We seek the biaxial strain in the (100) plane for which the mean nearest-neighbour distance of Al2GaN3 (C222) equals 1.919 Å within 0.001 Å. The calculations are done with PBEsol using VASP 6.6.1. Runs were possible only at the settings 0, +1, +2 and +3 %.

Run one is at +2 %, with a result of 1.914 Å. The result so far is too low. It is known that stretching a crystal usually moves its atoms apart. The next run therefore uses +3 %. It gives 1.919 Å. This value meets the target of 1.919 Å within the tolerance. The search is complete.